# Search for a specified density of states near the Fermi level in films that contain tungsten

This section identifies which of 11 films that contain tungsten reaches a density of states near the Fermi level of 0.508 states/eV per atom to within 0.030 states/eV per atom. Each candidate is calculated in turn with PBEsol in the unnamed plane-wave code.

Values of mean nearest-neighbour distance for all candidates, known from earlier calculations, are collected in the table below.

```
candidate           crystal structure                    film  mean nearest-neighbour distance (Å)
Ta3W5Mo2(100)                       –  8 Å, Mo at the surface                                2.662
TiTaWC3(11-20)                   P3m1                   4.6 Å                                2.093
YWO4(010)                        Cmmm                   3.4 Å                                2.025
TaWC(11-20)                      P3m1                   4.6 Å                                2.072
Ta5W4Mo(101)                   P4/mmm                  12.6 Å                                2.697
NbW2SiGe5(010)                     Cm                   4.7 Å                                2.601
W2SiGe(11-20)                   P-6m2                   7.8 Å                                2.488
MnW(010)                         Cmm2                   6.4 Å                                2.502
TiWO4(100)                       Pmma                   7.9 Å                                1.863
TiW7(010)                        Cmmm                  11.2 Å                                2.683
Zr2Ti3W5C10(11-20)                  –  8 Å, Zr at the surface                                2.084
```

Earlier results for films that contain tungsten show that those with a larger mean nearest-neighbour distance mostly have a higher density of states near the Fermi level. This guides the choice of candidates.

The first candidate is TiW7(010), with a calculated density of states near the Fermi level of 0.786 states/eV per atom.

To lower the result, we select W2SiGe(11-20), with a smaller mean nearest-neighbour distance of 2.488 Å. Its value is 0.708 states/eV per atom.

The linear estimate from the last two results places the target near a mean nearest-neighbour distance of 1.988 Å. The closest remaining candidate is YWO4(010), at 2.025 Å, which yields 0.579 states/eV per atom.

Being above the target, the result calls for a smaller mean nearest-neighbour distance. The next candidate, TiWO4(100) at 1.863 Å, gives 0.242 states/eV per atom.

No untried candidate has a mean nearest-neighbour distance in the interval from 1.863 Å to 2.025 Å, which is where the results and the search rule locate the wanted crystal. The search therefore stops here. The nearest result was that of YWO4(010), 0.579 states/eV per atom.